**Matching a desired volume per atom within a set of crystals that contain palladium**

We look for a crystal among 9 crystals that contain palladium whose volume per atom is 14.890 Å³, to within 0.300 Å³. Each candidate is calculated in turn with MACE-MPA-0, using MACE.

For all candidates, the mean atomic mass is known in advance. The values are as follows.

```
candidate          mean atomic mass (u)
Fe5Pd (P-3m1)                     64.27
PdTe2 (CdI2 type)                120.54
InAu2Pd (P3m1)                   153.79
Ti2PdPt (Pmm2)                    99.31
Pd3IrSi4 (Pm)                     77.98
BaPd2AsP (P4/mmm)                 91.21
NiPd2IrSi4 (Pm)                   72.01
NiCuPdSn (Pmn2_1)                 86.84
FeNiPdPt (P4/mmm)                104.01
```

Among crystals that contain palladium, a higher mean atomic mass has mostly gone together with a larger volume per atom in earlier results. The search uses this as a guide.

For BaPd2AsP, the first crystal calculated, the result is 21.856 Å³.

The result lies above the target. We therefore move to a lower mean atomic mass and calculate NiPd2IrSi4 (72.01 u), which yields 14.081 Å³.

From a linear estimate through the last two results, the target lies near a mean atomic mass of 74.01 u. The closest remaining candidate is Pd3IrSi4, at 77.98 u, which gives 14.729 Å³.

The search is complete after three runs, with this crystal as the result.